Our goal was a volume per atom of 23.1 Å³, within 0.1 Å³, for SnF3 (Fm-3m). The question was which share of Sn replaced by Pb gave this, and we found out by calculation with PET-MAD-S 1.6 in UPET 0.3.1. We could only run calculations at 0, 25, 75 and 100 %, so we limited the search to these settings.

At 75 %, the first calculation gave 22.4 Å³. Too low. One run did not tell us the direction, so we made a second one at 100 % and got 23.1 Å³. That was close enough, and the search ended here.